## Matching a wanted volume per atom for Hf2NbN3 (I4/mmm) by adjusting the strain along [001] under uniaxial stress

Question: at which strain along [001] under uniaxial stress does the volume per atom of Hf2NbN3 (I4/mmm) reach 11.55 Å³, within 0.02 Å³? We answer it with calculations using MACE-MPA-0 in MACE. The available settings are -2.4, -1.2, 0, +1.2 and +2.4 %. There are no runs at any other setting.

The first run is at 0 % and gives 11.50 Å³.

The value so far is too low. Since stretching a crystal usually gives it more volume, the next setting to try is +2.4 %, on the side that this points to. It gives 11.65 Å³.

On a straight line through the last two results, the target sits at about +0.8 %. At +1.2 %, the nearest setting, we get 11.58 Å³.

No available setting hits 11.55 Å³ within the tolerance. The two neighbours 0 % and +1.2 % bracket it, and of these +1.2 % is closer, at 11.58 Å³. Linear interpolation between them puts the target at about +0.8 %.